Which of 10 crystals of four elements has a formation energy of -1.6635 eV/atom, within 0.0900 eV/atom? The formation energy is calculated with PBEsol in CP2K, one candidate at a time. For each candidate, the volume per atom from earlier calculations is:

```
candidate          volume per atom (Å³)
ZnCd2HgTe4 (P3m1)                33.442
Ti2WSnS8 (C2/m)                  20.377
BiSbTe2S (Cm)                    30.762
YMgGaO4 (I4mm)                   11.541
V2BiSbO8 (P422)                  12.483
Ba2HfVO6 (P4/mmm)                13.264
HfTi2CN2 (P3m1)                  10.296
TiWSi2Ge2 (F222)                 14.704
Ni2Pd2PtSi3 (Pm)                 13.540
Si2SnPbO8 (Pmmm)                 10.692
```

For crystals of four elements, earlier results link a larger volume per atom to a higher formation energy in most cases. The choice follows this rule. The search starts with TiWSi2Ge2, which gives -0.2881 eV/atom. Too high. Next is a crystal with a smaller volume per atom: HfTi2CN2, at 10.296 Å³. It gives -1.6790 eV/atom. This is within the tolerance, and the search stops at this crystal after two runs.